Runs with rev-vdW-DF2 in CP2K 2026.2 are to find the share of S replaced by Te at which the lattice parameter c of WMo3Se3S5 (Pm) is 14.1268 Å, within 0.0030 Å. Runs are possible only at 0, 20, 60, 80 and 100 %.

The first setting, 80 %, gives 14.1198 Å. Below target, direction unknown. Second run at 20 %: 13.0664 Å.

The last step moved away from the target, so 100 %, on the other side, is tried. It gives 14.1285 Å. That meets the target of 14.1268 Å within tolerance after three runs. Search complete.

The table lists each run in sequence.

| share replaced (%) | c (Å) |
|---|---|
| 80 | 14.1198 |
| 20 | 13.0664 |
| 100 | 14.1285 |